Among 15 films with (010) faces that contain silicon, we look for a density of states near the Fermi level of 0.77 states/eV per atom. A deviation of up to 0.02 states/eV per atom is accepted. Candidates are calculated one by one with PBE, using the unnamed code. We already know the mean nearest-neighbour distance of every candidate from earlier calculations. Here they are.

```
candidate           crystal structure                     film  mean nearest-neighbour distance (Å)
ZrHfSi2(010)                   Pmc2_1                   10.6 Å                                2.574
Ba5SrAl4Si4(010)                    –  10 Å, Sr at the surface                                2.879
ZrVW2Si4(010)                       –   10 Å, V at the surface                                2.484
TiSi(010)                           –   9 Å, Si at the surface                                2.461
ZrWSi2(010)                    Pmc2_1                    5.0 Å                                2.528
Ti5Al2Si3(010)                      –   9 Å, Al at the surface                                2.509
Si3Ge4SnPbC(010)                   Cm                    5.8 Å                                2.297
NiPtSiGe(010)                  P2_1/m                    7.2 Å                                2.330
TiNbSiGe(010)                      Cm                    7.2 Å                                2.598
Si6Ge2SnC3(010)                    Cm                   10.8 Å                                2.033
Ti2SiGe(010)                     C2/m                    3.7 Å                                2.626
Zr3RuW2Si3(010)                     –  12 Å, Si at the surface                                2.595
Ti2AlSi(010)                        –   7 Å, Al at the surface                                2.528
Hf2W10Si15Ge3(010)                  –  12 Å, Hf at the surface                                2.569
Ni3PdSi4(010)                  P2_1/m                    6.8 Å                                2.267
```

Among films with (010) faces that contain silicon, earlier results link mean nearest-neighbour distance and density of states near the Fermi level: those with a larger mean nearest-neighbour distance mostly have a higher density of states near the Fermi level. This helps us pick.

The search begins with NiPtSiGe(010), which gives 0.56 states/eV per atom. Too low. We move to a larger mean nearest-neighbour distance and pick TiSi(010), whose mean nearest-neighbour distance is 2.461 Å. This gives 0.60 states/eV per atom. Below the target. Next candidate: Hf2W10Si15Ge3(010), with a larger mean nearest-neighbour distance of 2.569 Å. Result: 0.68 states/eV per atom. From a straight line through the two most recent points, a mean nearest-neighbour distance of about 2.691 Å is expected to meet the target. Among those left, Ti2SiGe(010) (2.626 Å) is nearest, and its result is 1.58 states/eV per atom. A straight line through the last two results reaches the target at a mean nearest-neighbour distance near 2.575 Å. The closest candidate still left is ZrHfSi2(010) (2.574 Å), which gives 0.67 states/eV per atom. A straight line through the last two results puts the target at a mean nearest-neighbour distance of about 2.580 Å. Of the remaining candidates, Zr3RuW2Si3(010) comes nearest (2.595 Å). It gives 0.77 states/eV per atom. That matches the target. The search stops here.